# Selection from nitrogen vacancies by defect formation energy

Target: a defect formation energy of 1.432 eV within 0.080 eV, among 10 nitrogen vacancies. Each candidate was calculated individually with PBEsol using Quantum ESPRESSO. The candidates and their outward shifts of the neighbours, as obtained in earlier calculations, are as follows.

```
candidate	crystal structure	defect	mean outward shift of neighbours (Å)
TaWMo2N4	P3m1	N vacancy (next to 1 Mo and 3 Ta), cell of 31 atoms	-0.094
Ge3Sn3N8	Pm	N vacancy (site 2 of 8), cell of 27 atoms	-0.097
Hf4CN3	R-3m	N vacancy (site 1 of 2), cell of 31 atoms	0.036
HfN	rock salt	N vacancy, cell of 31 atoms	0.003
Ga2B3N5	Cm	N vacancy (site 2 of 5), cell of 29 atoms	0.146
AlGaPN	P3m1	N vacancy, cell of 35 atoms	-0.038
Sc5AlN6	P2/m	N vacancy (site 3 of 4), cell of 23 atoms	0.061
Mg3NF3	Pm-3m	N vacancy, cell of 27 atoms	0.048
GaInN2	R3m	N vacancy (next to 1 Ga and 3 In), cell of 27 atoms	-0.084
Zr3Hf2CN4	R3m	N vacancy (site 2 of 4), cell of 29 atoms	0.068
```

Among nitrogen vacancies, a larger outward shift of the neighbours has mostly gone with a higher defect formation energy in earlier results, and the selection was made accordingly.

Starting with the N vacancy in Ga2B3N5, the defect formation energy comes out as 2.862 eV. Since the value exceeds the target, the N vacancy in Zr3Hf2CN4 was taken next because of its smaller outward shift of the neighbours of 0.068 Å. The result is 3.420 eV. The result for the N vacancy in Zr3Hf2CN4 moved away from the target, contrary to the rule of thumb, so the outward shift of the neighbours alone does not determine the outcome. The search was continued. Since the value exceeds the target, the N vacancy in AlGaPN was taken next because of its smaller outward shift of the neighbours of −0.038 Å. The result is 2.312 eV. To lower the result, a candidate with a smaller outward shift of the neighbours was selected: the N vacancy in GaInN2, with −0.084 Å. It gives 1.448 eV. This crystal meets the criterion, and the search stops here.